Which of these 9 crystals of space group R32 that contain tin comes to an elastic constant C13 of 27 GPa within 3 GPa? Candidates are taken one at a time, with MACE-MPA-0 calculations in MACE 0.3.16.

The table below gives the formation energy of every candidate, taken from earlier calculations.

```json
[
  {"candidate": "Ta3Nb3Sn2", "formation energy (eV/atom)": -0.133},
  {"candidate": "In5Sn", "formation energy (eV/atom)": 0.012},
  {"candidate": "Ni5Sn", "formation energy (eV/atom)": -0.062},
  {"candidate": "Pd5Sn", "formation energy (eV/atom)": -0.334},
  {"candidate": "CdSnO3", "formation energy (eV/atom)": -1.548},
  {"candidate": "Ag5Sn", "formation energy (eV/atom)": -0.013},
  {"candidate": "ZnSnO3", "formation energy (eV/atom)": -1.661},
  {"candidate": "SnSiO3", "formation energy (eV/atom)": -1.775},
  {"candidate": "CuSnO3", "formation energy (eV/atom)": -1.224}
]
```

Among crystals of space group R32 that contain tin, a higher formation energy has mostly gone with a lower elastic constant C13 in earlier results. The search uses this as a guide.

1. The calculation for Ni5Sn, the first candidate, gives 105 GPa.
2. Above target, hence a candidate with a higher formation energy: In5Sn, with 0.012 eV/atom, giving 25 GPa.

This crystal meets the target of 27 GPa, so no further candidates need checking.